# Which of the films with (001) faces meets a set work function

Which of 9 films with (001) faces has a work function of 4.404 eV, within 0.050 eV? To answer this, PBE calculations in SIESTA were run for one candidate at a time. For reference, the candidates' mean nearest-neighbour distances from earlier calculations were as follows.

\begin{tabular}{lrrr}
\hline
candidate & crystal structure & film & mean nearest-neighbour distance (Å) \\
\hline
Sr2AuC(001) & Cmcm & 5.0 Å & 2.78 \\
NiSi(001) & Pnma & 8.3 Å & 2.30 \\
Mo(001) & bcc & 7.9 Å & 2.66 \\
Cu2Ru(001) & I4/mmm & 5.8 Å & 2.56 \\
Sr3La3P2I10(001) & – & 9 Å, P at the surface & 3.09 \\
NiCu6(001) & C2/m & 7.6 Å & 2.50 \\
Cr5Se4O6(001) & – & 7 Å, Se at the surface & 1.93 \\
Al2Ni(001) & – & 12 Å, Al at the surface & 2.57 \\
CoNi2CuRu(001) & – & 12 Å, Ru at the surface & 2.45 \\
\hline
\end{tabular}

Earlier data on films with (001) faces linked a larger mean nearest-neighbour distance with a smaller work function in most cases. This relation, limited to films with (001) faces, directed the search.

For Mo(001), the first candidate, the result was 3.328 eV. Too low. A smaller mean nearest-neighbour distance was sought, and NiSi(001), at 2.30 Å, gave 4.428 eV. This was the crystal sought, and the search for 4.404 eV ended after two runs.